## Tuning the lattice parameter a of K3NaCu4Mo4N8 (I-4m2) by pressure

At which pressure does the lattice parameter a of K3NaCu4Mo4N8 (I-4m2) reach 7.1413 Å, within 0.0050 Å? Calculations with PET-OMAD-S in UPET answer this. The runs are limited to 0, 1.5, 3, 4.5 and 6 GPa.

The first run, at 0 GPa, gives 7.2420 Å. So far the result is too high. Since pressure usually shortens the lattice parameters, the next run uses 1.5 GPa. The result is 7.2140 Å. A straight line through the last two runs reaches the target at about 5.4 GPa. The nearest available setting is 6 GPa. It gives 7.1417 Å. The result lies within the tolerance. No further runs are needed.